**Finding the biaxial strain in the (0001) plane that gives YGe2SbTe5 (P3m1) its desired volume per atom**

At which biaxial strain in the (0001) plane does the volume per atom of YGe2SbTe5 (P3m1) reach 30.59 Å³, within 0.05 Å³? Calculations with rev-vdW-DF2 in VASP are used to answer this question. Within this study, a crystal can be computed at -1.5, -0.75, 0, +0.75 and +1.5 % only.

An initial run is made at −0.75 %, and it gives 30.01 Å³. It is well established that stretching a crystal usually gives it more volume. As the current result was too low, the setting +0.75 % was the sensible next choice, and it returned 30.56 Å³. The result falls within the tolerance, which concludes the search.